# Pressure and the density of MgO (P6_3/mmc): locating a target value

The task is to find the pressure at which MgO (P6_3/mmc) has a density of 3.24 g/cm³. A deviation of 0.02 g/cm³ is allowed. Each run is a calculation with PBEsol, done in VASP. A calculation is possible at 0, 4, 8, 12 and 16 GPa, but at no other setting.

We start at 0 GPa. The result is 3.03 g/cm³. We have a value that is too low. It is known that pressure raises the density. This points to 8 GPa as the next setting. That run gives 3.19 g/cm³. By a linear estimate, the target is reached at about 10.5 GPa. We take 12 GPa, the nearest setting. The run gives 3.27 g/cm³. Compare the neighbouring settings 8 GPa and 12 GPa. One result lies above 3.24 g/cm³ and one below. Neither is within the tolerance, so no setting fits. The nearer result belongs to 12 GPa: 3.27 g/cm³. A straight line between them meets the target at about 10.5 GPa.